Finding a target minimum direct gap among crystals of space group R3 that contain oxygen

To find a crystal with a minimum direct gap of 3.241 eV, within 0.100 eV, candidates from a set of 9 crystals of space group R3 that contain oxygen are calculated one by one. The calculations use PBEsol in the unnamed code. Listed below is the formation energy for each candidate, known from calculations carried out earlier.

| candidate | formation energy (eV/atom) |
|---|---|
| Li2BiSbO6 | -1.48 |
| MgHfAl2O6 | -3.11 |
| NaZr2BiO6 | -2.65 |
| Mg2HfSiO6 | -2.96 |
| NaLiTaNbO6 | -2.64 |
| BaCe2SnO6 | -2.80 |
| Li2BiPO6 | -1.68 |
| LiTi2BiO6 | -2.51 |
| Li2BiAsO6 | -1.44 |

Within crystals of space group R3 that contain oxygen, previous results show an opposite trend between the two properties: as the formation energy increases, the minimum direct gap mostly decreases. The next candidate is chosen with this in mind.

The search starts with Li2BiSbO6, whose minimum direct gap turns out to be 1.935 eV. Too low, so the next choice is LiTi2BiO6, whose formation energy is lower (-2.51 eV/atom). The result is 2.843 eV. Drawing a straight line through the last two points gives a formation energy of roughly -2.96 eV/atom for the target, and the nearest remaining candidate, Mg2HfSiO6 (-2.96 eV/atom), yields 4.947 eV. A linear estimate from the last two results places the target near a formation energy of -2.60 eV/atom. The closest remaining candidate is NaLiTaNbO6, at -2.64 eV/atom. It gives 3.220 eV. This is the crystal that was looked for, found after four runs.